The aim here is to find the pressure at which NaSbF6 (Fm-3m) has a minimum direct gap of 4.999 eV to within 0.010 eV. We address this with PBEsol in Quantum ESPRESSO. Runs are available at 0, 1.5, 3 and 6 GPa and at no other settings.

A first run at 0 GPa returns 4.971 eV.

Because the first run was already at a limit of the range and came out too low, the remaining choices all fall on one side. 1.5 GPa was next in line and produced 5.045 eV.

No available setting meets the tolerance. The target of 4.999 eV lies between the results for the neighbouring settings 0 GPa and 1.5 GPa, but neither is close enough. The nearer of the two is 0 GPa, at 4.971 eV, and a straight line between the two results reaches the target at about 0.6 GPa.